**Sr2ScVO6 (P4/mmm): pressure required for a specified density**

For Sr2ScVO6 (P4/mmm), the pressure is varied until the density reaches 4.775 g/cm³ within 0.009 g/cm³. All runs use PBE in VASP 6.6.1. The set of permitted settings is limited to 0, 2, 4 and 6 GPa.

Starting at 2 GPa, the run returns 4.846 g/cm³. It is known that pressure raises the density. As the value so far is too high, 0 GPa is the appropriate next setting. It yields 4.780 g/cm³. With this result inside the tolerance, the workflow finishes after two runs.